This entry follows a search among 9 crystals of space group Pm-3m for a density of 4.25 g/cm³, to within 0.30 g/cm³. Each candidate was calculated in turn with PBE in ABINIT. We already know the mean atomic mass for all candidates, as shown below.

| candidate | mean atomic mass (u) |
|---|---|
| HfTi3C4 | 46 |
| Hf3TaC4 | 96 |
| Mg3ZnO4 | 25 |
| Cr3GaO | 48 |
| Hf3TiC4 | 79 |
| Mg3CdN | 40 |
| CdNi3N | 60 |
| Ca3PN | 33 |
| Sc3HfN4 | 46 |

Among crystals of space group Pm-3m, a higher mean atomic mass has mostly gone with a higher density in earlier results, and the search uses this.

The first candidate is Hf3TaC4, whose density comes out at 13.03 g/cm³. The result lies above the target. We therefore moved to a lower mean atomic mass and tried Mg3CdN (40 u), which gives 3.95 g/cm³. The search is finished: this is the crystal that was sought, found after two runs.